We look for the pressure at which Ni2Ge (P6_3/mmc) has a volume per atom of 10.72 Å³, within 0.04 Å³, and run r2SCAN calculations in VASP to find it. For this question, the data set offers runs at 0, 5, 10, 15 and 20 GPa and nowhere else.

Starting at 0 GPa, the calculation gives 11.51 Å³. The value so far is too high. Since pressure lowers the volume per atom, the search moves to 10 GPa, which gives 11.00 Å³. From a linear estimate through the last two points, the target lies near 15.5 GPa. We take 15 GPa, the nearest setting, and get 10.79 Å³. The last step goes the right way but not far enough, so the next run moves on to 20 GPa. It gives 10.59 Å³. No setting meets the target. The results at 15 GPa and 20 GPa, two neighbouring settings, bracket 10.72 Å³, but neither lies within the tolerance. The closest is 15 GPa, with 10.79 Å³, and a straight line between the two results reaches the target at about 16.7 GPa.